The goal is to find the biaxial strain in the (0001) plane that brings the mean nearest-neighbour distance of Al3GaO6 (R3) to 1.909 Å, with a tolerance of 0.002 Å. Each run is a PET-OMat-S calculation in UPET. Keep in mind that runs exist for -1, 0, +1 and +2 % only.

We start at 0 % and get 1.886 Å.

The current value is too low. We know that stretching a crystal usually moves its atoms apart. That points to +2 % as the next setting, and it gives 1.909 Å.

This lies within the tolerance of the target, so no further runs are needed.